# Biaxial strain in the (001) plane as a handle on the density of SiGe (Imm2)

Here's the question: at which biaxial strain in the (001) plane does the density of SiGe (Imm2) reach 3.873 g/cm³, to within 0.010 g/cm³? We answer it with Tersoff calculations in LAMMPS. Before guessing, remember that the setting can only be -2, -1, 0, +1 and +2 %, because those are the runs we are able to do.

The first run, at 0 %, gives 3.931 g/cm³. We are too high at this point. The physics helps here: stretching a crystal usually lowers its density. So we move to +1 %, and that gives 3.876 g/cm³. Close enough to 3.873 g/cm³, and the search ends after two runs.